Target: a Debye temperature of 201 K, within 20 K, among 12 elemental crystals. Each candidate is calculated separately with LDA in CP2K. The candidates and their volume per atom, taken from earlier calculations:

| candidate | structure | volume per atom (Å³) |
|---|---|---|
| As | Pm-3m | 19.134 |
| Si | Ia-3 | 17.628 |
| Si | R-3 | 17.429 |
| Ge | Pm-3m | 18.460 |
| Te | P3_221 | 32.115 |
| Sb | bcc | 26.015 |
| Cu | fcc | 11.114 |
| Mn | fcc | 10.081 |
| Co | hcp | 10.121 |
| Cr | bcc | 10.822 |
| Al | fcc | 15.614 |
| Al | hcp | 15.786 |

The selection uses a trend seen in earlier results for elemental crystals: a larger volume per atom mostly comes with a lower Debye temperature.

First, Si (R-3) is calculated, giving 636 K. This is too high, so a crystal with a larger volume per atom is next: Te, with a volume per atom of 32.115 Å³. It gives 203 K. This is within the tolerance of the target, so this crystal is the one sought.